Which of these 9 crystals that contain nickel has a density of 10.148 g/cm³, within 0.300 g/cm³? We calculate the density one candidate at a time with MACE-MPA-0 in MACE 0.3.16.

Here is the mean atomic mass of each candidate, which we already know:

| candidate | structure | mean atomic mass (u) |
|---|---|---|
| Co2NiPdPt2 | C2/m | 112.2 |
| Al2CoNi4Si3 | Amm2 | 43.2 |
| MgZnNiAu | P4/mmm | 86.3 |
| ZrNi6Si6 | P6/mmm | 47.1 |
| CoNi5 | C2/m | 58.7 |
| Ni3Ir | Pmm2 | 92.1 |
| Ni2Ru3 | P-3m1 | 84.1 |
| NiPtRuSi6 | Imm2 | 58.2 |
| Ni4Pt2Si3 | Amm2 | 78.8 |

We lean on earlier results for crystals that contain nickel, in which a higher mean atomic mass mostly goes together with a higher density.

We began with Co2NiPdPt2, whose density comes out at 13.858 g/cm³. That is too high, so we moved to a crystal with a lower mean atomic mass: Ni4Pt2Si3, at 78.8 u. It gives 10.341 g/cm³. So this is the crystal we were looking for, and the search ends after two runs.